Ta2O5 (C2/c): determination of the share of Ta replaced by V required for a specified lattice parameter b

This memo sets out a search for the share of Ta replaced by V giving Ta2O5 (C2/c) a lattice parameter b of 4.7913 Å within 0.0100 Å, using HSE06 calculations in the unnamed code. Calculations can only be run at the following settings: 0, 25, 50, 75 and 100 %.

The first run, at 75 %, gives 4.7266 Å. The result falls short of the target, but one run cannot show the trend. A second run at 25 % gives 4.8294 Å. A straight line through the last two runs reaches the target at about 44 %. The nearest available setting is 50 %, which gives 4.7856 Å. This meets the target of 4.7913 Å within tolerance. The search is complete after three runs.